This section records a search for the strain along [11-20] under uniaxial stress at which the volume per atom of Y (hcp) equals 33.272 Å³ to within 0.020 Å³. All runs used r2SCAN+rVV10 in VASP. The answer has to come from runs at -1.5, -0.75, 0, +0.75 and +1.5 %, as I cannot run at any other setting.

My first run was at 0 %, and the result is 33.146 Å³. So far the value is too low. Since stretching a crystal usually gives it more volume, I moved to +0.75 %, which gives 33.267 Å³. The result meets the target of 33.272 Å³ within the tolerance, so the search ends after two runs.